Screening crystals of space group I-42m for a specified formation energy

To find which of 15 crystals of space group I-42m reaches a formation energy of −0.75 eV/atom within 0.10 eV/atom, the formation energy is calculated for one candidate after another with r2SCAN in the unnamed plane-wave code. Previously calculated mean nearest-neighbour distance for each candidate:

<table>
<tr><th>candidate</th><th>mean nearest-neighbour distance (Å)</th></tr>
<tr><td>Zr3HfO8</td><td>2.07</td></tr>
<tr><td>ZnCu2PbSe4</td><td>2.46</td></tr>
<tr><td>YScAl2O6</td><td>1.94</td></tr>
<tr><td>KMg2GaS4</td><td>2.42</td></tr>
<tr><td>CaTi2PbO6</td><td>2.08</td></tr>
<tr><td>HfZnCu2Se4</td><td>2.44</td></tr>
<tr><td>Li2HgSiTe4</td><td>2.62</td></tr>
<tr><td>AlNi2AgTe4</td><td>2.53</td></tr>
<tr><td>CdCu2SnSe4</td><td>2.47</td></tr>
<tr><td>Li3PS4</td><td>2.20</td></tr>
<tr><td>Zn2AlCuS4</td><td>2.29</td></tr>
<tr><td>CdCu2GeTe4</td><td>2.61</td></tr>
<tr><td>Mg2AlAgS4</td><td>2.34</td></tr>
<tr><td>ZnAu2SnS4</td><td>2.40</td></tr>
<tr><td>SrTi2PbO6</td><td>2.11</td></tr>
</table>

The choice follows a trend seen in earlier results for crystals of space group I-42m: where the mean nearest-neighbour distance is larger, the formation energy is mostly higher. For Li3PS4, the first candidate, the formation energy comes out as −1.09 eV/atom. The value is below the target, so Zn2AlCuS4 comes next. Its mean nearest-neighbour distance, 2.29 Å, is larger, and its result is −0.99 eV/atom. The straight line through the last two results reaches the target at a mean nearest-neighbour distance of about 2.51 Å, and AlNi2AgTe4 (2.53 Å) is closest among those left. It gives −0.18 eV/atom. A straight line through the last two results puts the target at a mean nearest-neighbour distance of about 2.36 Å. Of the remaining candidates, Mg2AlAgS4 comes nearest, with 2.34 Å. It gives −1.31 eV/atom. Linear estimate: mean nearest-neighbour distance about 2.43 Å. Nearest remaining candidate: HfZnCu2Se4, at 2.44 Å. Result: −0.75 eV/atom. This crystal meets the criterion, so no further candidates are checked.